The target is a Poisson's ratio of 0.2696 for InAs (zinc blende), with a tolerance of 0.0020. We vary the share of In replaced by Al and compute each setting with PBEsol in Quantum ESPRESSO. The setup permits runs at 0, 25, 50, 75 and 100 %. No intermediate or further settings enter the calculation.

Starting at 75 %, we find 0.2775. The result exceeds the target. We test 25 % to learn which way the value moves and get 0.2913.

Wrong direction. The next run goes to 100 %, on the opposite side, and returns 0.2683. This lies within the tolerance, and the search ends after three runs.